Among 9 crystals of space group Cm, one with an effective hole mass of 0.4 mₑ (within 0.1 mₑ) is sought. Candidates are calculated one after the other with GLLB-SC in GPAW. The structures used were not relaxed with the present method but had been relaxed earlier with PBE+D3(BJ).

The following table lists the previously calculated minimum direct gap of each candidate.

<table>
<tr><th>candidate</th><th>minimum direct gap (eV)</th></tr>
<tr><td>AlInSe2</td><td>2.09</td></tr>
<tr><td>Bi3SbTe4Se2</td><td>0.67</td></tr>
<tr><td>W3Se2S4</td><td>1.82</td></tr>
<tr><td>W4TeS7</td><td>1.90</td></tr>
<tr><td>Hf3SeS5</td><td>1.70</td></tr>
<tr><td>W2SeS3</td><td>1.91</td></tr>
<tr><td>PtSn2Se4S2</td><td>1.21</td></tr>
<tr><td>MgPbBr2Cl2</td><td>5.62</td></tr>
<tr><td>Sb4Te4SeS</td><td>0.48</td></tr>
</table>

Previous results on crystals of space group Cm were used as a guide. For these, a larger minimum direct gap has mostly been accompanied by a larger effective hole mass.

The search begins with Bi3SbTe4Se2. Its effective hole mass comes out as 0.1 mₑ.

This is too low, so a crystal with a larger minimum direct gap is taken next: W2SeS3, with a minimum direct gap of 1.91 eV. It gives 0.7 mₑ.

A linear estimate from the last two results places the target near a minimum direct gap of 1.29 eV. The closest remaining candidate is PtSn2Se4S2, at 1.21 eV, which gives 0.4 mₑ.

This crystal meets the tolerance and is the one that was looked for.